The question is at which pressure the lattice parameter c of Nb5CN4 (P-6m2) reaches 14.184 Å, within 0.007 Å. I answered it with PBEsol calculations in VASP. The choice is limited to 0, 3, 6 and 12 GPa, so any answer has to be one of those.

The first run, at 3 GPa, gives 14.216 Å.

The value so far is too high. Since pressure usually shortens the lattice parameters, the next setting to try is 12 GPa, and that gives 14.116 Å.

A straight line through the last two runs reaches the target at about 5.9 GPa. The nearest available setting is 6 GPa, which gives 14.182 Å.

That meets the target within the tolerance, and the search ends here.